Screening crystals that contain nitrogen for a chosen band gap

Which of 11 crystals that contain nitrogen has a band gap of 1.3 eV, within 0.1 eV? To answer this, the band gap was calculated one candidate at a time using WC in Elk 10.4.9. Before these calculations, the structures of the crystals had been relaxed with a different method, PBEsol.

Each candidate is listed below together with its mean atomic mass, which was known in advance.

```
candidate,mean atomic mass (u)
AlB3N4 (P-43m),14.4
AlBN2 (P-4m2),16.5
ScGaN2 (R-3m),35.7
TaN (rock salt),97.5
B2SbN (P3m1),39.3
InAlN2 (P4/mmm),42.5
InBN2 (P-4m2),38.4
GaAlN2 (R-3m),31.2
Hf2NO (R-3m),96.7
AlIn3N4 (P-43m),53.4
CrN (rock salt),33.0
```

Among crystals that contain nitrogen, previous results suggest that when the mean atomic mass is higher, the band gap is mostly smaller, so this relation was used to select candidates.

The search begins with AlBN2, for which the calculation gives 3.0 eV. Since the result is too high, I chose a crystal with a higher mean atomic mass next, namely AlIn3N4 (53.4 u), and it gives 0.5 eV. The last two results give a straight line that reaches the target at a mean atomic mass of roughly 41.6 u, and InAlN2, whose mean atomic mass of 42.5 u is nearest among those left, gives 1.3 eV. As this falls within the allowed deviation from 1.3 eV, this crystal is the one that was sought, and the search stopped here.